The question addressed here is which biaxial strain in the (001) plane gives AlCdAgTe3 (Cm) a mean nearest-neighbour distance of 2.6601 Å, with a tolerance of 0.0008 Å. The answer is obtained from PBEsol calculations in VASP 6.6.1. Runs can be carried out at -0.8, 0, +0.8 and +1.6 % only.

The search begins at 0 %, where the result is 2.6658 Å.

The present value is too high. As stretching a crystal usually moves its atoms apart, the appropriate next setting is -0.8 %. The calculation at this setting gives 2.6605 Å.

This is sufficiently close to 2.6601 Å, and the search concludes at this point.